**Target mean nearest-neighbour distance for MgAl2O4 (R3m): a search over biaxial strain in the (0001) plane**

Here the biaxial strain in the (0001) plane is varied until the calculated mean nearest-neighbour distance of MgAl2O4 (R3m) lies within 0.0008 Å of 1.8593 Å. All runs use PET-MAD-S 1.6 in UPET. Runs are possible only at the following settings: -1.5, -1, -0.5 and 0 %.

The first run, at 0 %, gives 1.8608 Å. It is known that stretching a crystal usually moves its atoms apart. With the value so far too high, the workflow continues on the side this indicates and calculates -0.5 %, which yields 1.8566 Å. The search ends without a setting that satisfies the tolerance. Its best result comes from 0 %, at 1.8608 Å. Since the target of 1.8593 Å falls between the values for the adjacent settings -0.5 % and 0 %, a linear estimate between them puts the matching setting near -0.18 %.